## Selection of crystals of space group Pm by refractive index

The question addressed here is which of 10 crystals of space group Pm has a refractive index of 1.99, within 0.02. The refractive index is calculated for one candidate at a time with r2SCAN+D3(BJ) in the unnamed code.

The table below lists the band gap of every candidate, taken from earlier calculations.

```
candidate   band gap (eV)
Mg2ZnCdTe4          2.074
LaScBr4Cl2          2.668
SiC3N4              1.776
LaBr2Cl             3.753
Na2C2SN2O           4.366
Mg3CdTe4            2.447
Zn3CdTe4            1.566
ScBr2Cl             2.781
Si3CN4              1.260
Au2C2SN2O           1.903
```

Among crystals of space group Pm, previous calculations indicate that a larger band gap generally accompanies a lower refractive index. The search is directed accordingly.

For Si3CN4, the first candidate, the refractive index is found to be 2.28. Because this value is above the target, the next calculation concerns Mg2ZnCdTe4, whose band gap is larger, at 2.074 eV. It returns 2.47. For Mg2ZnCdTe4, the result moved away from the target in spite of the rule of thumb. Evidently the band gap is not all that matters, and further candidates are considered. Since the value exceeds the target, the search turns to a crystal with a larger band gap, namely LaBr2Cl (3.753 eV). The result is 2.00. Accordingly, this is the crystal sought, and no further candidates need to be examined.